Selecting, from crystals of four elements, a crystal of given effective hole mass

The question considered here is which of 10 crystals of four elements reaches an effective hole mass of 0.4 mₑ to within 0.1 mₑ. Calculations in CP2K with PBEsol address it, candidate by candidate. Structural relaxation had been carried out beforehand with PBE, and the resulting structures were used without further change. The band gap of each candidate is known from earlier calculations and is listed in the following table.

<table>
<tr><th>candidate</th><th>band gap (eV)</th></tr>
<tr><td>Al3InSb2P2 (Cm)</td><td>0.7</td></tr>
<tr><td>Mg2TiSiO6 (R3)</td><td>3.3</td></tr>
<tr><td>MgZn2HgTe4 (Cm)</td><td>0.4</td></tr>
<tr><td>Al3Ga2BN6 (P3m1)</td><td>2.8</td></tr>
<tr><td>TaAlPb2O6 (P4/mmm)</td><td>1.3</td></tr>
<tr><td>YSc3Al2N6 (C2)</td><td>0.4</td></tr>
<tr><td>Zn8Te3Se3S2 (Pm)</td><td>0.3</td></tr>
<tr><td>Si2GePbO8 (Pm)</td><td>0.8</td></tr>
<tr><td>ZrTiPb2O6 (I4/m)</td><td>2.0</td></tr>
<tr><td>ZnCdCo4O8 (F-43m)</td><td>0.5</td></tr>
</table>

The choice of candidates draws on earlier results for crystals of four elements, which indicate that a larger band gap mostly goes together with a larger effective hole mass.

As the first candidate, ZrTiPb2O6 is calculated, yielding an effective hole mass of 0.6 mₑ.

To lower the result, a candidate with a smaller band gap is selected, namely TaAlPb2O6 (1.3 eV). It yields 0.4 mₑ.

With this result, the crystal sought has been found, the target of 0.4 mₑ having been met after two runs.